At which pressure does the density of MnCo2 (CdI2 type) reach 10.001 g/cm³, to within 0.010 g/cm³? We answer this with LDA calculations in GPAW. The set of possible settings is limited to 0, 2.5, 5 and 7.5 GPa.

We start at 0 GPa and obtain 9.786 g/cm³. Our value is too low. It is known that pressure raises the density. Following that, we try 2.5 GPa and obtain 9.861 g/cm³.

A straight line through the last two runs reaches the target at about 7.2 GPa. The nearest available setting is 7.5 GPa, which gives 10.005 g/cm³. At 7.5 GPa, the result of 10.005 g/cm³ meets the target of 10.001 g/cm³, after three runs.